Using VASP 6.6.1 with HSE06, the search determines the pressure at which the lattice parameter a of Al2PN (P3m1) equals 3.461 Å, within a tolerance of 0.003 Å. No runs can be made between the listed settings, which are 0, 2.5, 5 and 7.5 GPa.

The initial run is made at 5 GPa and returns 3.412 Å.

The value obtained so far is too low. Because pressure usually shortens the lattice parameters, the search moves to 0 GPa, which gives 3.460 Å.

With this, the target of 3.461 Å is met within the tolerance, and no further runs are needed.